The aim is to find the biaxial strain in the (001) plane at which InN (zinc blende) has a volume per atom of 15.58 Å³, to within 0.03 Å³. Calculations were carried out with r2SCAN in GPAW 26.7.0. Calculations are available only at -4.5, -3, -1.5 and 0 %.

The first run, at -1.5 %, gives 15.42 Å³.

So far the value is too low. It is known that stretching a crystal usually gives it more volume. The search therefore continues with 0 %, and the result is 15.58 Å³. The result is within the tolerance, so no further runs are needed. The search required two runs in total.